The question is at which share of Se replaced by S the lattice parameter c of Cd4TeSe3 (Pmm2) reaches 6.1669 Å, within 0.0100 Å. We answer it with PBEsol calculations in VASP. The settings we can actually compute are 0, 33.3, 66.7 and 100 %, and no others.

Run one, at 33.3 %: 6.1021 Å. Too low, and with a single point the direction is unclear. A second run at 0 % gives 6.1722 Å. The result matches 6.1669 Å within the tolerance, which ends the search after two runs.